Target: a mean nearest-neighbour distance of 2.5870 Å for Mg2Si (antifluorite), tolerance 0.0070 Å. Variable: thickness of a film with (311) faces. Calculations: r2SCAN in VASP 6.6.1. Calculations can be carried out for 5.7, 11.4, 17.2 and 22.9 Å only, and at no other setting.

Starting at 5.7 Å, the calculation gives 2.5221 Å. The first run used an end setting of the range and the result was too low. Only settings on one side remain. The next run uses 17.2 Å, which gives 2.6360 Å.

With the target between the results at 5.7 Å and 17.2 Å, the intermediate setting 11.4 Å is run next and gives 2.5914 Å. The result meets the target of 2.5870 Å within tolerance. The search ends after three runs.

The following table records each run described above, in the order performed.

<table>
<tr><th>thickness (Å)</th><th>mean nearest-neighbour distance (Å)</th></tr>
<tr><td>5.7</td><td>2.5221</td></tr>
<tr><td>17.2</td><td>2.6360</td></tr>
<tr><td>11.4</td><td>2.5914</td></tr>
</table>